The task is to find the biaxial strain in the (100) plane at which Co2Ni2PdPt3 (Pmm2) has a mean nearest-neighbour distance of 2.5552 Å, to within 0.0030 Å, using calculations with PBE in VASP 6.6.1. Only -3, -2, -1 and 0 % are available as settings for the runs, and any answer must be chosen from among them.

The first calculation, at -1 %, yields 2.6016 Å. Our current result is too high, and we know that stretching a crystal usually moves its atoms apart. This tells us which side of the range to search, and the next run, with -2 %, gives 2.5808 Å. A linear estimate from the last two runs puts the target at roughly -3.2 %. The nearest setting available is -3 %, which gives 2.5539 Å. This meets the target of 2.5552 Å within the tolerance, and the search is complete.